Goal: find the pressure that gives Au (fcc) a mean nearest-neighbour distance of 2.830 Å, to within 0.003 Å. Each run is a PBEsol calculation in Quantum ESPRESSO. The available settings are 0, 4, 8, 12 and 16 GPa. No other settings can be run.

We start at 0 GPa. The result is 2.883 Å. Because pressure usually brings the atoms closer together, a result that is too high calls for a move toward 8 GPa. That run gives 2.845 Å.

The linear estimate is about 11.2 GPa. We use 12 GPa, the nearest setting, and obtain 2.829 Å. The target is met at 12 GPa, with 2.829 Å, after three runs.

All runs described above are listed here in order.

```
pressure (GPa)  mean nearest-neighbour distance (Å)
0                                             2.883
8                                             2.845
12                                            2.829
```